The task is to pick out, from 13 crystals of space group Cm, one with a band gap of 2.5 eV within 0.1 eV. The candidates are calculated singly with WC in FLEUR. Before these calculations, we relaxed all structures with PBE.

Each candidate's mean atomic mass is known in advance, and the list is below.

| candidate | mean atomic mass (u) |
|---|---|
| AlGa3P4 | 45.01 |
| Al2NiCu | 44.05 |
| LuGa3O6 | 48.01 |
| Al2CuPt | 78.15 |
| Mg2Cd2TeSe3 | 79.74 |
| Sc2AlGaIn2N6 | 41.69 |
| NbVW2 | 127.88 |
| Fe2CoNi | 57.33 |
| ScAlGaInO6 | 35.25 |
| ZrHfTiNi3Sn3 | 94.42 |
| YScGa4N6 | 41.40 |
| LuGa2InO6 | 52.52 |
| ScAl2Ga2N5 | 30.84 |

We lean on earlier results for crystals of space group Cm, in which a higher mean atomic mass mostly goes together with a smaller band gap.

The first candidate is LuGa3O6, and it gives 2.1 eV. Since we fell short, the next candidate is ScAlGaInO6, whose mean atomic mass is lower at 35.25 u. It comes out at 2.5 eV. That matches the target of 2.5 eV, so this crystal is our answer and the search is done.